The question for CoPt3 (Cu3Au type) is this: at which strain along [001] under uniaxial stress does its transverse strain come to 0.412 %, within 0.040 %? Calculations with MEAM in LAMMPS 22 Jul 2025 will tell us. In answering this, we are restricted to the settings at which a run can be made, namely -1, -0.5, +0.5 and +1 %.

Starting at -0.5 %, we obtain 0.205 %. To correct a value that is too low, we use the fact that a crystal that is stretched in one direction usually shrinks across it. It points to -1 % as the next setting, for which we find 0.414 %.

This meets the target of 0.412 % within the tolerance, which brings the search to an end. By interpolation between the runs, we can place the exact value of 0.412 % at roughly -0.995 %.